The band gap of Si3Sn (Pmn2_1) as a function of thickness of a hydrogen-capped film with (100) faces: locating a target value

Using BLYP in VASP 6.6.1, we search for the thickness of a hydrogen-capped film with (100) faces at which the band gap of Si3Sn (Pmn2_1) equals 2.1 eV, give or take 0.1 eV. Before these calculations, the structures were relaxed using r2SCAN, which is not the method used for the values here. Since calculations could be done at 4, 6, 8.1 and 10.1 Å only, the question must be answered among these values.

Starting at 10.1 Å, we find 1.2 eV. 8.1 Å comes next, because the first run sat at an extreme of the range and fell short. It gives 1.3 eV.

The step helped but was too small, so we continue to 6 Å and find 1.6 eV. We are closer but not there yet. Going further, to 4 Å, yields 2.1 eV. This lies within the tolerance, so 2.1 eV counts as reached after four runs in total.